Matching a target effective hole mass within crystals that contain aluminium

Looking among 11 crystals that contain aluminium for an effective hole mass of 0.618 mₑ within 0.040 mₑ. Effective hole mass is calculated for one candidate at a time, with PBEsol in FLEUR MaX-R8.1. Relaxation of the structures was done earlier, with r2SCAN.

Earlier calculations give the band gap of each candidate:

| candidate | structure | band gap (eV) |
|---|---|---|
| ZrAlAu | half-Heusler | 0.464 |
| AlGa2As2P | P3m1 | 0.996 |
| ScAlO3 | R3c | 4.693 |
| Al2TeSe4 | I4/m | 1.388 |
| ScAlO3 | C2/c | 4.003 |
| AlInO3 | Imma | 1.821 |
| AlGaTe5 | I-4 | 1.273 |
| Sc6AlInN8 | C2/m | 0.537 |
| SrTiAl2O6 | R32 | 1.916 |
| Ca2TaAlO6 | Fm-3m | 3.589 |
| LaScAl2O6 | P4/mmm | 1.988 |

Among crystals that contain aluminium, a larger band gap has mostly gone with a larger effective hole mass in earlier results. The choice follows this.

Beginning with AlGaTe5, the result is 0.444 mₑ. That is too low, so the next candidate has a larger band gap: SrTiAl2O6, with 1.916 eV. It gives 1.282 mₑ. The last two results, joined by a straight line, reach the target at a band gap of approximately 1.407 eV. The next candidate is therefore Al2TeSe4 (1.388 eV), giving 0.904 mₑ. The search stops here. Judging by the results so far and the rule that guided the search, the wanted crystal has a band gap between 1.273 eV and 1.388 eV. None of the candidates not yet tried is in that range. The closest so far is AlGaTe5, with 0.444 mₑ.